## Adjusting biaxial strain in the (001) plane to reach a chosen strain normal to the plane in GaP (zinc blende)

I wanted to find the biaxial strain in the (001) plane at which the strain normal to the plane of GaP (zinc blende) reaches 2.19 %, within 0.20 %, using PBEsol calculations in ABINIT 10.8.3. My runs are restricted to a fixed set of settings, namely -2.4, -1.2, +1.2 and +2.4 %.

At −1.2 %, the first result was 1.07 %.

At this point the result is too low. I know that a crystal that is stretched in a plane usually gets thinner across it, so the next setting to try is −2.4 %. It gave 2.12 %. The result lies within the tolerance of the target, so no further runs are needed.